Screening crystals that contain cobalt by basal-plane product of resistivity and mean free path

We look for a crystal among 13 crystals that contain cobalt with a basal-plane product of resistivity and mean free path of 7.69 ×10⁻¹⁶ Ω m². A deviation of up to 0.50 ×10⁻¹⁶ Ω m² is accepted. Each candidate is calculated separately with VASP 6.6.1 at the PBE level.

The table below shows the volume per atom for each candidate. These values come from earlier calculations.

| candidate | structure | volume per atom (Å³) |
|---|---|---|
| AlCo3 | P-6m2 | 11.55 |
| SrCo2As2 | I4/mmm | 18.37 |
| Co2NiRh | P3m1 | 11.92 |
| Co2NiPt | P4/mmm | 12.22 |
| Al3Co | P-3m1 | 14.36 |
| Al3CoCu | P3m1 | 14.25 |
| TiCoNiAg | P4mm | 13.64 |
| MnCo2Ni | P4mm | 10.80 |
| Co2AgRh | P3m1 | 13.55 |
| Al2CoNi2 | I4/mmm | 11.64 |
| CoNiRu2 | P3m1 | 12.56 |
| CoIr | P4/mmm | 12.61 |
| LaCo2Ge2 | I4/mmm | 17.27 |

Earlier results for crystals that contain cobalt show a trend. Those with a larger volume per atom mostly have a larger basal-plane product of resistivity and mean free path. We use this to guide the choice.

1. The first candidate is Al2CoNi2. Its basal-plane product of resistivity and mean free path comes out as 10.53 ×10⁻¹⁶ Ω m².
2. Since the value is too high, we look for a smaller volume per atom. MnCo2Ni has 10.80 Å³. It gives 6.18 ×10⁻¹⁶ Ω m².
3. A linear estimate from the last two points suggests a volume per atom near 11.09 Å³. The closest remaining crystal is AlCo3, at 11.55 Å³. The result is 7.95 ×10⁻¹⁶ Ω m².

This is the crystal the search was after. It took three runs to find it.